The target is a density of 8.865 g/cm³ for W2MoSi6 (C222), with a tolerance of 0.020 g/cm³. The setting varied is biaxial strain in the (010) plane. Each run is a PET-OMat-S calculation in UPET. Only -3.6, -2.4, -1.2 and 0 % can be used as settings.

At 0 %, the first result is 8.586 g/cm³. So far the result is too low. Since stretching a crystal usually lowers its density, the search moves to −2.4 %. The value there is 8.872 g/cm³. This is within the tolerance of the target. The search ends. The setting for exactly 8.865 g/cm³ is about −2.34 %, by interpolation between runs.